This part asks at which biaxial strain in the (100) plane the mean nearest-neighbour distance of Cu3Au7 (C2) comes to 2.687 Å, with a tolerance of 0.006 Å. To answer this, calculations were run with SevenNet-l3i5 in SevenNet. Only a fixed set of settings is available for the runs, namely -3, -1.5, 0, +1.5 and +3 %.

The first run, at 0 %, gives 2.706 Å.

Because stretching a crystal usually moves its atoms apart, and the value at this point is too high, it makes sense to move to -1.5 %. This run gave 2.676 Å.

The target of 2.687 Å lies between the results for -1.5 % and 0 %, which are neighbouring settings, but neither result is within the tolerance. The closest is -1.5 %, with 2.676 Å. A straight line between the two results reaches the target at about -1.0 %.